Finding the volume per atom that gives ZnS (zinc blende) a target band gap

Target: a band gap of 2.83 eV for ZnS (zinc blende), within 0.02 eV. Setting varied: volume per atom. Each run is calculated with r2SCAN+D4 in VASP 6.6.1. The workflow accepts 18.543, 18.572, 18.938, 19.346, 19.556 and 20.911 Å³ as settings and no others.

Starting at 18.572 Å³, the run returns 2.96 eV. Too high, but a single run cannot show which way to move. The second run, at 18.543 Å³, yields 2.97 eV. The linear estimate from the last two runs is about 18.949 Å³. The run at 18.938 Å³, the closest available setting, gives 2.87 eV. Not far enough yet, so the search continues in the same direction to 19.346 Å³, which gives 2.77 eV. Between 18.938 Å³ and 19.346 Å³ the result passes the target of 2.83 eV, but both values stay outside the tolerance and no further setting is available. The best result is 2.87 eV, at 18.938 Å³. A straight line through the two results reaches the target at about 19.101 Å³.